Which of 11 films that contain aluminium has a band gap of 1.42 eV within 0.07 eV? To answer this, candidates were calculated one after another using PBE as implemented in GPAW 26.7.0. Earlier calculations provide the mean nearest-neighbour distance for every candidate. These values are collected in the following table.

```
candidate        crystal structure                    film  mean nearest-neighbour distance (Å)
AlN(110)                 rock salt                  12.9 Å                                1.987
Al2Rh4S9(0001)                   –  8 Å, Al at the surface                                2.337
Al2GaCo3(100)                    –  8 Å, Ga at the surface                                2.446
Al3In(100)                  I4/mmm                  10.5 Å                                2.967
Al4GaAs5(100)                 Imm2                   6.1 Å                                2.470
Al2Cu(110)                       –  8 Å, Al at the surface                                2.519
LiAlS2(11-20)                  R3m                   5.7 Å                                2.227
Al2AsP(11-20)                 P3m1                   9.9 Å                                2.383
AlGaInAs3(100)                Imm2                   4.2 Å                                2.468
Al4CuIr(100)                  I422                   9.1 Å                                2.491
AlGaSbAs(11-20)               P3m1                   4.2 Å                                2.485
```

Earlier results for films that contain aluminium show that those with a larger mean nearest-neighbour distance mostly have a smaller band gap, and this trend was used to guide the choice of candidates.

The calculation for Al2AsP(11-20), the first candidate, gives 1.67 eV. This is too high, so a crystal with a larger mean nearest-neighbour distance was chosen next: AlGaInAs3(100), with a mean nearest-neighbour distance of 2.468 Å. It gives 1.43 eV. This crystal is therefore the one sought, and the search ends here.